Out of 12 films that contain aluminium, which one has a band gap of 1.44 eV (within 0.09 eV)? To find out, we calculated the band gap for the candidates one after the other, using r2SCAN in the unnamed plane-wave code.

Earlier calculations give us the mean nearest-neighbour distance of each candidate, listed in the following table.

| candidate | crystal structure | film | mean nearest-neighbour distance (Å) |
|---|---|---|---|
| ScAlN2(110) | P4/mmm | 4.3 Å | 2.0369 |
| Al2Ga2GeO8(001) | C2/m | 7.6 Å | 1.8107 |
| ScAlIn2N4(010) | Cm | 6.8 Å | 1.9544 |
| Al2In3As5(11-20) | R3m | 4.2 Å | 2.4911 |
| CaAlGa(10-10) | – | 8 Å, Al at the surface | 2.8252 |
| Al4Cu3Ir2(100) | – | 9 Å, Ir at the surface | 2.3712 |
| AlInO3(10-10) | P6_3/mmc | 11.3 Å | 1.9079 |
| Al3Ga3Cu3Ir(11-20) | – | 8 Å, Ga at the surface | 2.4516 |
| Al3CoRu2(100) | Cmmm | 4.1 Å | 2.4920 |
| AlBPN(11-20) | P3m1 | 6.3 Å | 1.6921 |
| MgAlInO4(11-20) | R3m | 8.3 Å | 1.9082 |
| ScAl2GaP4(110) | P4/mmm | 7.7 Å | 2.4802 |

For films that contain aluminium, a larger mean nearest-neighbour distance usually goes along with a smaller band gap, based on earlier results. This helped us choose the next candidate. First we calculated CaAlGa(10-10): 0.00 eV. This is too low, so next we tried a crystal with a smaller mean nearest-neighbour distance: Al4Cu3Ir2(100), whose mean nearest-neighbour distance is 2.3712 Å. It gives 0.00 eV. Since this is too low, the next candidate should have a smaller mean nearest-neighbour distance. We chose AlInO3(10-10) (1.9079 Å) and got 1.90 eV. The linear estimate from the last two results is a mean nearest-neighbour distance of about 2.0201 Å. We chose ScAlN2(110), the nearest of those left at 2.0369 Å, and got 1.46 eV. This crystal fits the target of 1.44 eV, and the search ends after four runs.